### Screening of germanium-doped crystals that contain nitrogen for a target change in volume per atom

Which of 9 germanium-doped crystals that contain nitrogen has a change in volume per atom of -8.97 % within 0.10 %? To answer this, candidates were calculated one after another using SevenNet-l3i5+D3(BJ) as implemented in SevenNet.

The distance to the site's neighbours of each candidate, as known from earlier calculations, is listed in the table below.

| candidate | crystal structure | defect | mean distance to neighbours (Å) |
|---|---|---|---|
| Si3N4 | P6_3/m | Ge-doped, cell of 28 atoms | 1.8226 |
| SiC2N4 | Pn-3m | Ge-doped, cell of 56 atoms | 1.6569 |
| Al2B3N5 | Cm | Ge-doped, cell of 30 atoms | 1.8488 |
| GaAlN2 | Cm | Ge-doped, cell of 36 atoms | 1.9029 |
| Al2GaInN4 | Cm | Ge-doped, cell of 32 atoms | 1.9209 |
| AlN | wurtzite | Ge-doped, +2.4% biaxial strain in the (0001) plane, cell of 48 atoms | 2.2927 |
| Al2Ga3InN6 | P3m1 | Ge-doped, cell of 36 atoms | 2.4290 |
| ScInN2 | P3m1 | Ge-doped, cell of 36 atoms | 1.8988 |
| AlIn2N3 | P3m1 | Ge-doped, cell of 24 atoms | 2.0085 |

Previous results for germanium-doped crystals that contain nitrogen show a general tendency for the change in volume per atom to be larger when the distance to the site's neighbours is larger, and candidates were chosen with this in mind.

For Ge-doped GaAlN2, taken first, the result is -0.08 %. Being above the target, this result points to a smaller distance to the site's neighbours. Ge-doped Si3N4, with 1.8226 Å, was therefore calculated next and gives 1.46 %. Contrary to the expected trend, Ge-doped Si3N4 moves the result away from the target, so the distance to the site's neighbours cannot be the sole guide. Since the result is too high, a candidate with a smaller distance to the site's neighbours was selected, namely Ge-doped SiC2N4 (1.6569 Å), which gives -9.03 %. Its value matches the target of -8.97 % within the tolerance, so this is the crystal being looked for.